## Picking a crystal by its elastic constant C33 from among crystals of space group P-4m2

Among 12 crystals of space group P-4m2, I looked for an elastic constant C33 of 276.3 GPa to within 6.0 GPa, calculating one candidate at a time with vdW-DF-cx in SIESTA.

For each candidate, the mean nearest-neighbour distance is known from earlier calculations. Here are the values.

| candidate | mean nearest-neighbour distance (Å) |
|---|---|
| GeSnPb2 | 2.8293 |
| HfSiC2 | 2.0020 |
| Al3CuP2Se2 | 2.4000 |
| Cu2AsF | 2.2103 |
| GaTlSb2 | 2.7559 |
| Si3Ge | 2.3915 |
| AlTlSb2 | 2.7549 |
| GaAgTe2 | 2.6983 |
| AgGaS2 | 2.3738 |
| Si3Sn | 2.4563 |
| HfSnC2 | 2.1798 |
| Al3CuP2Te2 | 2.4723 |

Earlier results for crystals of space group P-4m2 show that those with a larger mean nearest-neighbour distance mostly have a lower elastic constant C33, and I used this to guide my choice.

I began with Al3CuP2Te2 and got 91.3 GPa.

The value is too low, so the next candidate has a smaller mean nearest-neighbour distance: HfSiC2, at 2.0020 Å, giving 278.9 GPa.

That meets the target of 276.3 GPa, so this crystal is the one.